**A chosen volume per atom for Al2CoNi (Cmmm), reached by varying the biaxial strain in the (001) plane**

The target for Al2CoNi (Cmmm) is a volume per atom of 11.533 Å³, within 0.007 Å³. The setting to find is the biaxial strain in the (001) plane, and PBEsol calculations in GPAW are used for it. Only a fixed set of settings can be run here: -0.5, 0, +0.5 and +1 %.

A first run at +1 % comes out at 11.678 Å³. The value so far is too high. Since stretching a crystal usually gives it more volume, the next setting to try is +0.5 %. It gives 11.624 Å³. Going by a straight line through the last two results, the target should be near -0.34 %. At -0.5 %, the nearest setting, we get 11.529 Å³. That matches 11.533 Å³ within the tolerance, so no more runs are needed.